For 14 crystals that contain zirconium, the band gap is computed one by one with vdW-DF using SIESTA 5.4.2, until a value of 2.105 eV within 0.200 eV is found.

The table below lists the candidates together with their mean nearest-neighbour distance, as obtained in earlier calculations.

```
candidate          mean nearest-neighbour distance (Å)
ZrSiS (P4/nmm)                                   2.658
CaZrSeC (P3m1)                                   2.296
Mg2ZrTiO6 (Fm-3m)                                2.131
Zr2HfSnO8 (P-42m)                                2.104
ZrTiO4 (Cmmm)                                    2.023
Zr2Nb4C3N3 (P3m1)                                2.257
ZrCO4 (I4_1/amd)                                 1.552
ZrTa3C4 (R-3m)                                   2.270
ZrHf2VO8 (Cmmm)                                  2.038
ZrSiO4 (I4_1/amd)                                1.738
ZrHfTi2O8 (C222)                                 2.017
Ba2ZrO4 (I4/mmm)                                 2.301
ZrNb3C4 (R-3m)                                   2.283
ZrHfO4 (Pc)                                      2.082
```

Earlier results for crystals that contain zirconium show that a larger mean nearest-neighbour distance mostly goes with a smaller band gap. This is used to guide the choice of candidates.

Starting with ZrTa3C4, the result is 0.000 eV.

Since the result is too low, a smaller mean nearest-neighbour distance is required. The candidate ZrTiO4 (2.023 Å) gives 1.962 eV.

The search is ended here, since this crystal is the one sought. It was found after two runs.